Task: which of 8 crystals of space group P3m1 has a volume per atom of 15.350 Å³, within 0.800 Å³? We calculate the volume per atom with PET-OMat-S in UPET, one candidate at a time.

The table below lists the known mean atomic mass of each candidate.

\begin{tabular}{lr}
\hline
candidate & mean atomic mass (u) \\
\hline
ZnPbTeSe & 119.8 \\
AlIn5Sb6 & 111.0 \\
Cu2NCl & 44.1 \\
Co5Ni3SiGe3 & 59.7 \\
MgZn2HgS4 & 60.5 \\
Al2Cu2Ag2Au3 & 109.7 \\
Ga3Sb2P & 80.6 \\
Ba3SiSe & 103.8 \\
\hline
\end{tabular}

Among crystals of space group P3m1, the volume per atom is mostly larger where the mean atomic mass is higher. This is known from earlier results. We choose candidates with it in mind. The search begins with Ga3Sb2P, which gives 26.899 Å³. The result is too high. Next comes a crystal with a lower mean atomic mass. We take Cu2NCl (44.1 u) and get 14.850 Å³. This is the crystal we were looking for.